We look for the biaxial strain in the (0001) plane that gives MnFeC2O6 (R-3) a mean nearest-neighbour distance of 1.476 Å, within 0.001 Å. Each run is a PET-OMat-S calculation in UPET. Runs were possible at a fixed set of settings only. These were -1.5, 0, +1.5 and +3 %.

The first run is at 0 %. It gives 1.480 Å.

The search tries -1.5 % next and gets 1.474 Å. The reason for this choice is simple. The value was too high, and stretching a crystal usually moves its atoms apart.

Between -1.5 % and 0 % there are no other settings to try. Their results fall on either side of 1.476 Å, but neither is close enough. The nearer one is -1.5 %, which gives 1.474 Å. A straight line between the two results crosses the target at about -1.0 %.